At which share of Ta replaced by Nb does the density of Ta3CN2 (Amm2) come to 14.3 g/cm³, within 0.3 g/cm³? Calculations with PET-OMAD-S in UPET 0.3.1 answer this. Runs are available only at the following settings: 0, 33.3, 66.7 and 100 %.

The first run, at 66.7 %, gives 9.8 g/cm³. The result falls short of the target. A second run at 33.3 % is needed to see which way to go, and it gives 11.9 g/cm³. Going the same way a bit further, the run at 0 % gives 14.1 g/cm³. That falls within the tolerance, which completes the search in three runs.